### Target effective hole mass among crystals that contain selenium

Here I try to find, out of 10 crystals that contain selenium, one whose effective hole mass is 0.22 mₑ within 0.02 mₑ. Each candidate is calculated separately with MS2 in GPAW. Earlier calculations provide the band gap for each candidate, as follows.

```
candidate  structure  band gap (eV)
GeSnSe4          I-4          1.913
SrSe       rock salt          2.623
KAuSe           Cmcm          2.100
Zn4TeSeS2         Cm          1.280
In4SeC2S         I-4          0.628
ZnCdSeS          R3m          1.483
MgZnSeS         P3m1          2.217
RbAuSe          Cmcm          2.061
KLaSe2          R-3m          2.534
GeSe2         P3_121          1.514
```

Earlier results for crystals that contain selenium show that those with a larger band gap mostly have a larger effective hole mass. I used this to choose among the candidates. I start with GeSe2, whose effective hole mass comes out at 0.79 mₑ. Too high, so next comes In4SeC2S with a smaller band gap of 0.628 eV, giving 0.15 mₑ. The last result falls short, so I turn to Zn4TeSeS2, whose band gap of 1.280 eV is larger. This gives 0.34 mₑ. I am ending the search without a match. From the results so far and the rule that guided the search, the crystal I want should have a band gap between 0.628 eV and 1.280 eV, but none of the untried candidates falls in that range. The closest result was that of In4SeC2S, at 0.15 mₑ.